Which of the 14 crystals of space group I4/mmm that contain oxygen reaches a band gap of 6.24 eV, within 0.20 eV, follows from calculations with HSE06 in the unnamed code, run for one candidate at a time.

The following table gives the mean nearest-neighbour distance of each candidate from earlier calculations.

```
candidate,mean nearest-neighbour distance (Å)
SrO2,1.85
Ca4As2O,2.57
BaO2,1.87
Sr2TiO4,2.10
Gd2BiO2,2.52
Ba2ZrO4,2.25
Zr2N2O,2.03
Y2SeO2,2.43
Ba2SnO4,2.23
Ba2GeO4,2.15
Sb2SeO2,2.43
Ca2SiO4,1.94
La2BiO2,2.64
Cd2SiO4,1.92
```

For crystals of space group I4/mmm that contain oxygen, earlier results link a larger mean nearest-neighbour distance to a smaller band gap in most cases. The choice of the next candidate follows this trend.

A calculation for Ba2SnO4, the first candidate, gives a band gap of 4.45 eV.

Since the value lies below the target, the search picks Ca2SiO4, whose mean nearest-neighbour distance of 1.94 Å is smaller. It gives 6.15 eV.

With this match, the search concludes after two runs.